Goal: among 14 crystals of four elements, find one with a formation energy of -1.422 eV/atom (tolerance 0.100 eV/atom). Each candidate is calculated separately in GPAW at the PBE level. Listed below is the mean atomic mass of every candidate, known in advance.

| candidate | structure | mean atomic mass (u) |
|---|---|---|
| ZrTi2PtSi4 | Pm | 61.8 |
| CdHgSn3Se5 | Cm | 106.4 |
| Al2GaInSb4 | Pm | 90.7 |
| Cu2PbAsP | P4mm | 88.0 |
| CdPb3TeSe3 | Cm | 137.3 |
| Ba3HfTi2O9 | Cmmm | 55.3 |
| Ba6SiTeN2 | P-6m2 | 100.8 |
| Cr2BiSbO6 | R3 | 53.1 |
| FeNiTeSe | P3m1 | 80.3 |
| Cu2HgSiTe4 | I-4 | 108.3 |
| CaZrSO2 | P4/mmm | 39.1 |
| TiSi4GeN8 | F-43m | 24.6 |
| Mg2NbGeO6 | R3 | 31.0 |
| SrSn2PbO6 | Fm-3m | 62.8 |

For crystals of four elements, earlier results link a higher mean atomic mass with a higher formation energy in most cases. Candidates are picked with this in mind.

First candidate: Cu2PbAsP, with a formation energy of 0.072 eV/atom. The result is above target. Next comes CaZrSO2, whose mean atomic mass is lower at 39.1 u, and it gives -2.621 eV/atom. Drawing a straight line through the two latest points gives a mean atomic mass of roughly 60.9 u. ZrTi2PtSi4, with 61.8 u, is nearest and yields -0.629 eV/atom. By a straight-line estimate the target lies at a mean atomic mass of about 52.8 u. Next is Cr2BiSbO6 (53.1 u), the closest left: -1.372 eV/atom. This crystal fits the target, and the search ends after four runs.